This section looks for the pressure that gives LiLaHfTiO6 (F-43m) a volume per atom of 12.180 Å³, within 0.030 Å³. All runs use r2SCAN in VASP 6.6.1. Calculations are available only at 0, 2.5, 5 and 10 GPa.

At 0 GPa, the first run gives 12.474 Å³. A result that is too high calls for a change of setting. The change is chosen because pressure lowers the volume per atom. 5 GPa is taken next. It yields 12.174 Å³. The target of 12.180 Å³ is reached within the tolerance. The search ends after two runs. The runs interpolate to about 4.90 GPa for a value of exactly 12.180 Å³.